# Finding the biaxial strain in the (100) plane that gives BaSr2Ru3O9 (P4/mmm) a target mean nearest-neighbour distance

The question is at which biaxial strain in the (100) plane the mean nearest-neighbour distance of BaSr2Ru3O9 (P4/mmm) reaches 2.1604 Å, within 0.0002 Å. I answered it with MACE-MPA-0 calculations in MACE. Keep in mind that I can only compute at -1, -0.5, 0, +0.5 and +1 %.

First I tried 0 %. That gives 2.1574 Å. So far the value is too low. We know that stretching a crystal usually moves its atoms apart, so the next setting I tried was +1 %. It gave 2.1608 Å.

Since 0 % and +1 % bracket the target, the next run was at +0.5 %, between the two. That gives 2.1603 Å. That meets the target within the tolerance, after three runs.